### The maximum zone-centre phonon frequency without LO shift of crystals of space group Pmm2 and a search for a chosen value

We are looking for a crystal among 12 crystals of space group Pmm2 whose maximum zone-centre phonon frequency without LO shift is 299.2 cm⁻¹ to within 4.0 cm⁻¹. The maximum zone-centre phonon frequency without LO shift is calculated for one candidate after another, using EAM in LAMMPS 22 Jul 2025.

We begin with what earlier calculations tell us: the volume per atom of every candidate, shown in the table below.

```
candidate    volume per atom (Å³)
FeCoNiPd                     12.3
CoCuAg2                      14.6
Fe3NiPdPt                    12.5
Co3Ni3Cu2                    11.2
Fe4Co3Ni                     11.3
Fe3Co4Pd4Pt                  12.9
Co3Ni2Pd3                    12.7
Fe2CoPt                      11.9
FeCo7                        11.2
NiCu7Ag2Pt2                  12.9
Co2Ni3Pd2Pt                  12.4
AgPtMo2                      16.7
```

To choose among the candidates, we relied on a trend seen in earlier results for crystals of space group Pmm2: a larger volume per atom mostly goes with a lower maximum zone-centre phonon frequency without LO shift.

The calculation for Fe3Co4Pd4Pt, the first candidate, gives 260.7 cm⁻¹. That lies below the target, so we move to Co3Ni3Cu2, which has a smaller volume per atom of 11.2 Å³. The calculation gives 313.5 cm⁻¹. Drawing a straight line through the last two results, we expect the target near a volume per atom of 11.7 Å³. The closest remaining candidate is Fe2CoPt (11.9 Å³), which yields 269.6 cm⁻¹. A straight line through the last two results puts the target at a volume per atom of about 11.4 Å³. Of the candidates left, Fe4Co3Ni comes nearest, with 11.3 Å³, and it gives 296.4 cm⁻¹. This crystal is therefore the one we set out to find, with 299.2 cm⁻¹ as the target, and no further candidates needed checking.